To find the strain along [100] under uniaxial stress at which AlGa2N3 (Immm) has a density of 6.45 g/cm³ (within 0.01 g/cm³), I ran PBEsol calculations in Quantum ESPRESSO. Runs are restricted to the following settings: -3, -2, -1 and 0 %.

The first run, at -1 %, gives 6.41 g/cm³. So far the value is too low. The next setting follows from the fact that stretching a crystal usually lowers its density, which points to -3 %. Its result is 6.49 g/cm³. The straight line through the two most recent points crosses the target at about -2.0 %. Running at -2 %, the nearest option, gives 6.45 g/cm³. That meets the target within the tolerance, and the search ends there.

Below is each run in turn, in the same order as in the text above.

| strain (%) | density (g/cm³) |
|---|---|
| -1 | 6.41 |
| -3 | 6.49 |
| -2 | 6.45 |